Young's modulus of crystals of two elements: search for a set value

Target: a Young's modulus of 244.53 GPa within 10.00 GPa. Candidates: 10 crystals of two elements. Calculations: PW91, Quantum ESPRESSO, one at a time. The volume per atom of each candidate is known from earlier calculations:

\begin{tabular}{lr}
\hline
candidate & volume per atom (Å³) \\
\hline
HfN (rock salt) & 11.71 \\
AlAs (wurtzite) & 23.49 \\
YBi (rock salt) & 31.67 \\
InP (zinc blende) & 26.46 \\
LaIn3 (Cu3Au type) & 27.58 \\
YS (rock salt) & 21.14 \\
ZrN (rock salt) & 12.12 \\
InN (rock salt) & 12.96 \\
AlSb (wurtzite) & 30.02 \\
AuPt (CsCl type) & 16.76 \\
\hline
\end{tabular}

The choice is guided by earlier results for crystals of two elements, in which those with a larger volume per atom mostly have a lower Young's modulus.

For LaIn3, the first candidate, the Young's modulus is 69.27 GPa.

Since the last result is too low, the next candidate has a smaller volume per atom: AuPt, at 16.76 Å³, giving 82.42 GPa.

Below the target, so the choice moves to a smaller volume per atom. HfN (11.71 Å³) gives 395.42 GPa.

Linear estimate from the last two results: volume per atom about 14.14 Å³. Closest remaining candidate: InN, at 12.96 Å³. Result: 237.54 GPa.

The target is 244.53 GPa, and this crystal meets it. Total: four runs.